Selecting from films that contain gallium a crystal of given electron affinity

The question here is which of 10 films that contain gallium has an electron affinity of 3.61 eV, within 0.02 eV. The electron affinity is calculated with LAK in VASP, for one candidate at a time. The geometries on which these values rest were obtained earlier by relaxation with PBEsol.

The table below gives the band gap of every candidate, taken from earlier calculations.

| candidate | crystal structure | film | band gap (eV) |
|---|---|---|---|
| Al2Ga2P3Cl3(100) | – | 10 Å, P at the surface | 1.9 |
| GaIn4SbAs4(11-20) | R3m | 8.6 Å | 1.3 |
| AlGa2Sb2As(010) | Imm2 | 8.5 Å | 1.0 |
| GaTlTe2(101) | I4/mcm | 7.9 Å | 1.2 |
| Ga5Sb2As2P(11-20) | R3m | 4.1 Å | 1.7 |
| Al2GaInSb4(010) | Cm | 11.0 Å | 0.9 |
| GaAlSb2(11-20) | R3m | 8.7 Å | 0.9 |
| AlGa2SbAs2(010) | Imm2 | 10.3 Å | 0.9 |
| LiGaO2(100) | Pna2_1 | 13.5 Å | 2.6 |
| GaInAs2(100) | Pmn2_1 | 4.2 Å | 1.9 |

Earlier results for films that contain gallium show that those with a larger band gap mostly have a smaller electron affinity. This guides the choice among the candidates.

Taking GaTlTe2(101) as the first candidate, we obtain an electron affinity of 3.69 eV. The value is above the target, and the next candidate is therefore GaIn4SbAs4(11-20), whose band gap of 1.3 eV is larger. Its result is 3.76 eV. Contrary to the rule of thumb, GaIn4SbAs4(11-20) takes the result further from the target, which shows that the band gap is not the only factor at work. We continue the search all the same. As the last result is too high, we move to Ga5Sb2As2P(11-20), whose band gap is larger at 1.7 eV, and obtain 3.61 eV. This meets the target 3.61 eV within the tolerance, and the search among the crystals concludes after three runs.